The question here is at which strain along [001] under uniaxial stress the minimum direct gap of ZrTi3O8 (C222) comes within 0.004 eV of 2.257 eV. I answered it with PBE calculations in VASP. I can only run the calculation at the following settings: -1, 0, +1 and +2 %.

A first calculation at 0 % gives 2.231 eV. That is too low, and one run does not show which way to go, so I made a second run at -1 %. It gives 2.259 eV. I accepted this value, since it lies within the tolerance, and made no further runs.